The goal is a mean nearest-neighbour distance of 2.3507 Å for CoNiSiGe (Pmm2), within 0.0010 Å. The setting varied is the strain along [001] under uniaxial stress. Calculations use PBEsol in Quantum ESPRESSO. Calculations are restricted to the settings 0, +0.8, +1.6 and +2.4 %.

At +0.8 %, the first run gives 2.3631 Å.

The current value is too high. It is known that stretching a crystal usually moves its atoms apart. The search therefore moves to 0 %, which gives 2.3510 Å. The result 2.3510 Å at 0 % meets the target. In total, two runs were made.